At which strain along [110] under uniaxial stress would the mean nearest-neighbour distance of AlCo (CsCl type) come to 2.4888 Å, within 0.0007 Å? This was determined by BLYP calculations in VASP. Runs were possible only at the following settings: 0, +0.75, +1.5 and +2.25 %.

A first calculation was made at 0 %. The result was 2.4936 Å. A value that was too high came from the first run, which had used the setting at the end of the range. The search therefore continued with +1.5 % on the only side left, and this run gave 2.4868 Å. A linear estimate from the last two runs put the target at about +1.06 %, so the next run was made at the nearest available setting, +0.75 %. It gave 2.4901 Å. The search ended without a setting that met the tolerance. The target of 2.4888 Å lay between the results for the neighbouring settings +0.75 % and +1.5 %, but neither was close enough. The closer of the two was +0.75 %, with 2.4901 Å. A straight line between the two results reached the target at about +1.05 %.